Question: at which biaxial strain in the (100) plane does ZnSnF6 (Pm) reach a mean nearest-neighbour distance of 1.9409 Å, to within 0.0010 Å? The answer comes from PBE calculations run in the unnamed plane-wave code. The available runs cover -4.5, -3, -1.5 and 0 %, and nothing in between or beyond.

At 0 %, the first result is 1.9538 Å. The value so far is too high. Since stretching a crystal usually moves its atoms apart, the next setting to try is -1.5 %, which gives 1.9489 Å.

A straight line through the last two runs reaches the target at about -3.9 %. The nearest available setting is -4.5 %, which gives 1.9382 Å. With the target between the values at -4.5 % and -1.5 %, the next run goes to -3 % and comes out at 1.9434 Å. Neither -4.5 % nor -3 % gives a result within the tolerance, although the target of 1.9409 Å lies between them and no setting sits in between. The best available is -3 %, which gives 1.9434 Å. Drawing a straight line between the two results, the target would be reached at roughly -3.7 %.